Finding the share of Si replaced by Al that gives HfTiSi4 (C2/m) a target distance to the site's neighbours

We look for the share of Si replaced by Al that brings the distance to the site's neighbours of HfTiSi4 (C2/m) to 2.6856 Å, allowing a deviation of 0.0008 Å. Each run uses r2SCAN in the unnamed plane-wave code. Runs are possible at 0, 4.17, 6.25 and 12.5 % and at no other setting.

The search begins with a run at 6.25 %, which gives 2.6873 Å. The first result exceeds the target. A second point is needed to see the direction, so we calculate at 0 % and get 2.6491 Å. Between 0 % and 6.25 % the value passes the target, so 4.17 % is chosen next. The result is 2.6854 Å. That result is close enough to 2.6856 Å, and the search stops after three runs.

Here are all the runs in the sequence in which they were done.

```
share replaced (%)  mean distance to neighbours (Å)
6.25                                         2.6873
0                                            2.6491
4.17                                         2.6854
```